Target: a minimum direct gap of 0.505 eV, within 0.100 eV, among 15 films with (0001) faces. Candidates are run one by one with PBEsol in VASP 6.6.1.

For each candidate, the mean nearest-neighbour distance from earlier calculations is as follows.

| candidate | crystal structure | film | mean nearest-neighbour distance (Å) |
|---|---|---|---|
| Y3AlO6(0001) | – | 10 Å, Al at the surface | 2.045 |
| Ga3NO3(0001) | P6_3/m | 6.2 Å | 1.800 |
| LiNbO3(0001) | R-3 | 18.9 Å | 1.926 |
| CO2(0001) | P3_221 | 7.7 Å | 1.334 |
| Al5InO9(0001) | – | 13 Å, In at the surface | 1.845 |
| Y2Al8O15(0001) | – | 11 Å, Y at the surface | 1.858 |
| Te(0001) | – | 12 Å, Te at the surface | 3.048 |
| AlGaO3(0001) | R-3 | 4.4 Å | 1.807 |
| Al3GaO6(0001) | – | 9 Å, Ga at the surface | 1.820 |
| Li3Bi(0001) | P6_3/mmc | 8.5 Å | 2.706 |
| TiZnO3(0001) | R-3 | 4.6 Å | 1.882 |
| YbMg2Sb2(0001) | P-3m1 | 14.8 Å | 2.873 |
| Na3P(0001) | P6_3/mmc | 8.8 Å | 2.884 |
| SiO2(0001) | P3_121 | 7.3 Å | 1.588 |
| MgTi2SnO6(0001) | – | 9 Å, Sn at the surface | 1.916 |

The choice is guided by earlier results for films with (0001) faces: where the mean nearest-neighbour distance is larger, the minimum direct gap is mostly smaller. First: AlGaO3(0001), with a minimum direct gap of 2.827 eV. The result exceeds the target, so the search moves to a larger mean nearest-neighbour distance: Li3Bi(0001) (2.706 Å) yields 0.948 eV. The last two results, on a straight line, call for a mean nearest-neighbour distance near 2.918 Å. Na3P(0001) comes closest with 2.884 Å and gives 0.507 eV. This is the crystal the search was for, and no further candidate is checked.